# The share of Nb replaced by W needed for a given volume per atom of TaNbC2 (P-6m2)

The aim is a volume per atom of 11.32 Å³ for TaNbC2 (P-6m2), within 0.03 Å³, by changing the share of Nb replaced by W. Each setting was calculated with PBEsol, using Quantum ESPRESSO 7.5. Keep in mind that we can only run the calculations at 0, 33.3, 66.7 and 100 %, so the answer has to be one of those settings.

A first run at 100 % gives 10.76 Å³. Starting at an extreme setting has a useful consequence here: the value was too low, so every remaining candidate lies on the same side. The next run used 66.7 % and returned 10.94 Å³. The value moved toward the target, though not far enough. Going further, to 0 %, gives 11.32 Å³. That is within the tolerance, so the search stops here.